Screening crystals that contain ruthenium for a specified maximum zone-centre phonon frequency without LO shift

The question was which of 9 crystals that contain ruthenium has a maximum zone-centre phonon frequency without LO shift of 561.6 cm⁻¹, within 10.0 cm⁻¹. The maximum zone-centre phonon frequency without LO shift was calculated with CHGNet 0.3.0 in the chgnet package, for one candidate at a time. For each candidate the mean nearest-neighbour distance was known beforehand from earlier calculations, as shown in the following table.

```
candidate  structure  mean nearest-neighbour distance (Å)
VIr2RuO8        Cmm2                               1.9707
TaIr2RuO8       Cmm2                               1.9969
Ru3O4          Fd-3m                               2.0070
FeRuBi2O6         R3                               2.1119
KRuSn2O6      P4/mmm                               2.1734
FeRuSb2O6         R3                               2.0336
Be2PtRu       P4/mmm                               2.4167
RuP2            Pnnm                               2.2679
ScRu       CsCl type                               2.7808
```

Earlier results for crystals that contain ruthenium show that those with a larger mean nearest-neighbour distance mostly have a lower maximum zone-centre phonon frequency without LO shift, and this was used to guide the choice of candidates.

The first calculation was done for VIr2RuO8 and gave a maximum zone-centre phonon frequency without LO shift of 613.1 cm⁻¹.

Too high a result was obtained, and the next candidate, FeRuSb2O6, was picked for its larger mean nearest-neighbour distance of 2.0336 Å. Its result is 556.7 cm⁻¹.

The target of 561.6 cm⁻¹ is met within the tolerance, so this crystal is the one that was sought.